Using Quantum ESPRESSO 7.5 with PBEsol, runs at several values of the pressure are made until the lattice parameter a of C (diamond) is within 0.0010 Å of 3.5476 Å. Runs are available only at the following settings: 0, 2, 4, 6 and 8 GPa.

Starting at 0 GPa, the calculation gives 3.5575 Å. At this point the value is too high. We know that pressure usually shortens the lattice parameters. Following that, the next choice is 2 GPa, and the result is 3.5523 Å. A straight line through the last two runs reaches the target at about 3.8 GPa. The nearest available setting is 4 GPa, which gives 3.5472 Å. This result is close enough to the target of 3.5476 Å, and the search stops after three runs.